# Which of the crystals with the rock-salt structure has the wanted minimum direct gap

Among 13 crystals with the rock-salt structure, we look for a minimum direct gap of 7.293 eV, within 0.200 eV. Calculations with r2SCAN in VASP handle one candidate at a time. The crystal structures were relaxed beforehand with PBEsol.

The mean atomic mass of each candidate is known in advance, as the table shows:

```
candidate,mean atomic mass (u)
AgCl,71.66
SrO,51.81
ZnO,40.69
PbSe,143.09
ScN,29.48
CaTe,83.84
RbH,43.24
NaF,20.99
CaS,36.07
KF,29.05
MgS,28.18
NaBr,51.45
SrTe,107.61
```

In earlier results for crystals with the rock-salt structure, those with a higher mean atomic mass mostly had a smaller minimum direct gap. This rule shapes which candidate comes next. We start with ScN. The calculation gives 1.242 eV. That is too low, so the next candidate should have a lower mean atomic mass. The choice is NaF, whose mean atomic mass is 20.99 u. It gives 7.179 eV. The result falls within the tolerance. This is the crystal the search set out to find.